Using WC in GPAW 26.7.0, candidates from 15 crystals of space group P-3m1 are calculated one after another to find a band gap of 0.228 eV, within 0.050 eV. Structures used here come from an earlier relaxation with PBEsol.

Known in advance, the mean atomic mass of the candidates is shown below.

| candidate | mean atomic mass (u) |
|---|---|
| SrSn2P2 | 77 |
| CaBe2Sb2 | 60 |
| CaMg2As2 | 48 |
| MgMnTe2 | 84 |
| MgBe2N2 | 14 |
| Al2Pt9Ge | 157 |
| NbMoN2 | 54 |
| GaInCu2O4 | 47 |
| SrZn2P2 | 56 |
| PdPtTe2 | 139 |
| Mg3Sb2 | 63 |
| ScGaCu2O4 | 38 |
| Hf2TiN3 | 74 |
| MnZnTe2 | 94 |
| CaBe2P2 | 24 |

Guiding the choice is a trend seen in earlier results for crystals of space group P-3m1, where a higher mean atomic mass mostly goes with a smaller band gap. Starting with CaBe2P2, the calculation gives 0.645 eV. This is too high, so a crystal with a higher mean atomic mass is next: ScGaCu2O4, with 38 u. It gives 1.022 eV. The result for ScGaCu2O4 moved away from the target, against the rule of thumb, so the mean atomic mass is not all that counts. The search continues. Since the result is above the target, the next candidate has a higher mean atomic mass. The choice is Mg3Sb2 (63 u), which gives 0.231 eV. Its value matches the target of 0.228 eV within the tolerance, so the search ends here.